This example shows how to search for the biaxial strain in the (0001) plane that brings the volume per atom of Ge3Sn (P6_3mc) to 25.88 Å³, within 0.04 Å³. Each run is a PBEsol calculation in the unnamed code. Each calculation has to use one of the settings listed here: -1, -0.5, 0, +0.5 and +1 %.

Starting at 0 %, we obtain 25.71 Å³.

So far the value is too low. Since stretching a crystal usually gives it more volume, the next setting to try is +1 %, which gives 26.11 Å³.

Using a linear estimate based on the last two runs, the target should lie at about +0.42 %. We try +0.5 %, the nearest available setting, which gives 25.90 Å³.

The result is close enough to the target value of 25.88 Å³, so no further runs are needed.